At which biaxial strain in the (001) plane does the density of La2AlFeO6 (C2/m) reach 6.386 g/cm³, within 0.020 g/cm³? Calculations with PBE in Quantum ESPRESSO 7.5 are used to find out. Results can be obtained at -1.2, 0, +1.2 and +2.4 %, but not at intermediate settings.

The search begins at +1.2 %, which gives 6.287 g/cm³.

The value so far is too low. Since stretching a crystal usually lowers its density, the next setting is 0 %. It gives 6.388 g/cm³.

With the target at 6.386 g/cm³, the result falls within the tolerance. The search therefore stops.

Exactly 6.386 g/cm³ would correspond, by interpolation, to about +0.02 %.